Search over pressure for a target volume per atom in GaN (Pm-3n)

At which pressure does the volume per atom of GaN (Pm-3n) come to 13.75 Å³, within 0.06 Å³? We answer this with PBE runs in the unnamed code. The only settings we can calculate are -2, 0, 0.3, 0.7, 3, 5, 7.5 and 10 GPa.

The run at 0 GPa gives 14.41 Å³. The value so far is too high. Since pressure lowers the volume per atom, the next run moves to 3 GPa, which gives 14.11 Å³. From the last two runs a straight line gives roughly 6.60 GPa. We take 7.5 GPa as the nearest setting. Result: 13.72 Å³. That is within the tolerance. The search takes three runs in total.